### Pressure required for a target density in Ca3SbN (Pm-3m)

Calculations with PBEsol, carried out in Quantum ESPRESSO, were used to determine the pressure at which the density of Ca3SbN (Pm-3m) equals 4.01 g/cm³ within 0.01 g/cm³. Calculations are available only at the following settings: 0, 1.5, 3 and 4.5 GPa.

At 4.5 GPa, the initial calculation yields 4.09 g/cm³. As pressure raises the density, and the value obtained so far was too high, the search continued with 1.5 GPa. The result was 3.93 g/cm³.

A linear estimate from the last two results places the target near 3.0 GPa. The closest setting, 3 GPa, gives 4.01 g/cm³. The search therefore ends, having required three runs in total.